Hf5Se4S6 (Cm): matching a target density by adjusting the biaxial strain in the (001) plane

Our aim is a density of 7.10 g/cm³ for Hf5Se4S6 (Cm), within 0.01 g/cm³. The setting to vary is the biaxial strain in the (001) plane, and each run is a SevenNet-0+D3(BJ) calculation in SevenNet. Runs can be done at -3, -2, -1 and 0 %, but not at any setting in between or beyond.

At −1 %, the first result is 7.01 g/cm³.

So far the value is too low. Since stretching a crystal usually lowers its density, the next setting to try is −2 %, which gives 7.10 g/cm³.

This lies within the tolerance, and we stop here after two runs.